For ZrHf2Se4S2 (Cm), the lattice parameter a depends on the pressure. Runs with PBE+D3(BJ) in VASP are used to find where it equals 12.7295 Å, within 0.0400 Å. Runs are possible at 0, 2, 4 and 8 GPa and at no other setting.

The first run, at 0 GPa, gives 13.5545 Å.

At this stage the value is too high. Because pressure usually shortens the lattice parameters, the search moves to 2 GPa. The result is 13.2245 Å.

A linear estimate from the last two runs puts the target near 5.0 GPa. We run at 4 GPa, the closest available setting, and obtain 13.0152 Å.

The last two runs define a straight line. It meets the target at roughly 6.7 GPa, so the next run is at 8 GPa. The value is 12.7329 Å.

This lies within the tolerance. The search ends here.